Among 9 crystals that contain lithium, the one with a minimum direct gap of 5.19 eV, within 0.09 eV, is sought. Candidates are calculated one after another with r2SCAN+SOC, using the unnamed code. The table below lists each candidate together with its mean atomic mass, which is already known.

```
candidate     structure  mean atomic mass (u)
Li7TaO6              R3                 23.25
Li2NbBiO6          P4/m                 41.18
LiGaSnS4            I-4                 46.23
Li2ZnSiSe2S2         C2                 41.18
LiBiO2             R-3m                 61.98
LiGaS2            I-42d                 35.20
Sr2LiReO6         Fm-3m                 46.44
LiTi2BiO6            R3                 40.76
Li3VTe4           P-43m                 72.77
```

Earlier results for crystals that contain lithium show that a higher mean atomic mass mostly goes with a smaller minimum direct gap. This tendency guided the choice of candidates.

The first calculation, for Sr2LiReO6, yields a minimum direct gap of 2.19 eV. The value falls short of the target. The next candidate therefore has a lower mean atomic mass: Li7TaO6, at 23.25 u, which gives 5.17 eV. Its value lies within the tolerance, and it is thus the crystal sought.